Among 11 crystals that contain lithium, one is to be found whose minimum direct gap equals 6.6 eV within a tolerance of 0.2 eV. The candidates are calculated one after another, with RPBE in Quantum ESPRESSO. The calculations were performed on structures previously relaxed with PBEsol. The mean atomic mass of each candidate is already known and is listed below.

```
candidate   structure  mean atomic mass (u)
LiBiS2           R-3m                    70
LiGaS2           R-3m                    35
Na2LiInF6       Fm-3m                    28
Li2TaNbO6         R-3                    38
LiSn2BiO6          R3                    55
Na2LiScF6       Fm-3m                    21
Li2TaNbO6          R3                    38
LiYS2            R-3m                    40
Cs2LiBiBr6      Fm-3m                    96
Na2LiTlF6       Fm-3m                    37
LiZnAgS2        I-4m2                    49
```

The selection is guided by earlier results for crystals that contain lithium, in which a higher mean atomic mass mostly accompanies a smaller minimum direct gap.

1. A first calculation is made for Cs2LiBiBr6, giving 3.4 eV.
2. The value lies below the target. A candidate with a lower mean atomic mass is therefore needed, and LiSn2BiO6, with 55 u, is calculated, giving 2.9 eV.
3. The outcome for LiSn2BiO6 moves away from the target, so the mean atomic mass is seen to be an imperfect guide. The search is continued with the remaining candidates. As the result is too low, Na2LiInF6 is taken next, its mean atomic mass of 28 u being lower. The calculation gives 5.3 eV.
4. This is too low, so a crystal with a lower mean atomic mass is taken next: Na2LiScF6, whose mean atomic mass is 21 u. It gives 6.6 eV.

This result is within the tolerance of the target, so the search among the crystals is complete.